Finding the thickness of a film with (10-10) faces that gives MgO (wurtzite) the ionisation energy we want

I searched for the thickness of a film with (10-10) faces at which the ionisation energy of MgO (wurtzite) is 6.373 eV, give or take 0.002 eV, using HSE03 in VASP 6.6.1. Relaxation of the structures was done earlier, with PBEsol. Only 5.7, 8.6, 11.4 and 14.3 Å are available as settings for these runs.

The first run, at 8.6 Å, gave 6.398 eV. Too high, but with only one run I couldn't tell which way to move. A second run at 14.3 Å gave 6.374 eV. With that, the target of 6.373 eV is met within the tolerance, and the search is done.